# The net spin moment per atom of crystals of four elements: finding a suitable crystal

The problem is to find which of 13 crystals of four elements has a net spin moment per atom of 0.38 μB, within 0.07 μB. The net spin moment per atom is calculated with r2SCAN in Quantum ESPRESSO 7.5, for one candidate at a time. The crystal structures used here had previously been relaxed with PBE. Earlier work has established the density of states near the Fermi level of all candidates. The values are as follows.

| candidate | structure | DOS within 0.2 eV of the Fermi level (states/eV per atom) |
|---|---|---|
| MnFe3Pd2Pt2 | P4mm | 0.59 |
| CoNiPdRu | Pmmm | 0.44 |
| FeCoNiPt | Pmmm | 0.59 |
| Mn6PdRuN2 | P4/mmm | 0.73 |
| TiAlCoNi | P4mm | 0.42 |
| Ba2ZrVS6 | P-3m1 | 0.25 |
| FeCoNiPd | Pmmm | 0.59 |
| K2CoAgF6 | Fm-3m | 0.97 |
| MnFeCo3Ni3 | P4mm | 0.64 |
| Na2CoNiO4 | P-3m1 | 0.79 |
| K2FeAuH6 | P4/mmm | 0.37 |
| MnFeNiPt | Pmmm | 0.46 |
| Cu6PdRuN2 | P4/mmm | 0.39 |

Earlier results for crystals of four elements show that those with a higher density of states near the Fermi level mostly have a larger net spin moment per atom as well. This guides the choice of the next candidate. For FeCoNiPd, the first candidate, the net spin moment per atom is found to be 1.51 μB. As the result is too high, we proceed to K2FeAuH6, whose density of states near the Fermi level of 0.37 states/eV per atom is lower. The calculation gives 0.27 μB. From a linear estimate based on the last two results, the target should lie at a density of states near the Fermi level of about 0.39 states/eV per atom. The nearest candidate left is Cu6PdRuN2 (0.39 states/eV per atom), which gives 0.20 μB. The result for Cu6PdRuN2 has moved away from the target, contrary to the rule of thumb. Evidently the density of states near the Fermi level is not all that determines the outcome. The search continues. As the result is too low, we proceed to CoNiPdRu, whose density of states near the Fermi level of 0.44 states/eV per atom is higher. The calculation gives 1.36 μB. A straight line through the last two results puts the target at a density of states near the Fermi level of about 0.40 states/eV per atom. Of the remaining candidates, TiAlCoNi comes nearest (0.42 states/eV per atom), and it gives 0.32 μB. The value is within the tolerance of the target, and this crystal is the one sought.